# Density of TaWMo2C4 (P3m1) as a function of biaxial strain in the (0001) plane

Sought: the biaxial strain in the (0001) plane that gives TaWMo2C4 (P3m1) a density of 11.375 g/cm³, within 0.030 g/cm³. All runs were made with r2SCAN in VASP. No settings other than -1, 0, +1 and +2 % were considered in the calculations.

The search is started at 0 %, where 11.764 g/cm³ is obtained. The next run used +1 %, which gave 11.573 g/cm³. This setting was chosen on the side indicated by physics, since stretching a crystal usually lowers its density and the preceding value was too high.

A linear estimate through the last two results gives about +2.0 %. The closest available setting, +2 %, is used next and yields 11.385 g/cm³. This value lies within the tolerance, so the search was concluded after three runs.